Which of the crystals of space group Immm has the wanted mean nearest-neighbour distance?

Which of 11 crystals of space group Immm has a mean nearest-neighbour distance of 2.45 Å, within 0.02 Å? I calculate the mean nearest-neighbour distance with HSE06 in the unnamed plane-wave code, one candidate at a time.

As a guide, here is the known mean atomic mass of each candidate.

| candidate | mean atomic mass (u) |
|---|---|
| Ir3WO8 | 74.04 |
| TiMo3 | 83.93 |
| TaCu2 | 102.68 |
| Nb2CoSi2 | 60.18 |
| Sr2CuO3 | 47.80 |
| Lu2AlSi2 | 86.62 |
| Nb2CuSi2 | 61.11 |
| NbCu2 | 73.33 |
| NbMo3 | 95.19 |
| VCu2 | 59.34 |
| Y2TaP3O | 66.81 |

Within crystals of space group Immm, the earlier data show that a higher mean atomic mass usually means a larger mean nearest-neighbour distance. This guides which crystal I look at next.

1. My first calculation is for NbCu2, and it gives 2.62 Å.
2. Too high, so the next candidate should have a lower mean atomic mass. I pick Nb2CoSi2, with 60.18 u, which gives 2.39 Å.
3. A straight line through the last two results puts the target at a mean atomic mass of about 63.61 u. Of the crystals left, Nb2CuSi2 comes nearest, with 61.11 u, and it gives 2.45 Å.

That matches the target of 2.45 Å, and I stop after three runs.